The effective electron mass across crystals that contain lead and the search for a target value

Using PBE in GPAW, we calculate the effective electron mass of 15 crystals that contain lead one by one until one reaches 0.29 mₑ within 0.04 mₑ. We take the crystal structures as relaxed with r2SCAN and do not relax them again.

Each candidate already has a calculated band gap, shown in the table.

```
candidate           band gap (eV)
Ba2ZrPbO6 (Fm-3m)           2.330
PbSbAsO6 (P312)             2.153
Pb3As2O8 (C2)               3.439
SnPbI2F2 (P4mm)             1.794
Sr3HfPb2O9 (Cmmm)           0.772
Pb6TeSe3S2 (P2)             0.515
ZrHfTiPb3O9 (P3m1)          2.784
BaZr2PbO6 (Amm2)            3.439
Pb6SeS5 (P-6m2)             1.256
SnPbBr2F2 (P4mm)            2.078
ZrAl2PbO6 (P4/mmm)          1.771
SnPbCl2F2 (P4mm)            2.576
LaTaPb2O6 (C2/m)            1.946
Ba2TiPbO6 (P4/mmm)          0.840
PbClF (P4/nmm)              3.414
```

The choice follows a trend in earlier results for crystals that contain lead: a larger band gap usually comes with a larger effective electron mass.

1. The search starts with ZrAl2PbO6 and yields 0.71 mₑ.
2. The result exceeds the target. We therefore pick Sr3HfPb2O9, whose band gap is smaller at 0.772 eV, and obtain 0.21 mₑ.
3. From a linear estimate, the target lies at a band gap of about 0.932 eV. Among the candidates left, Ba2TiPbO6 is closest with 0.840 eV, giving 0.30 mₑ.

It is the crystal the search is after, so no further candidate is checked.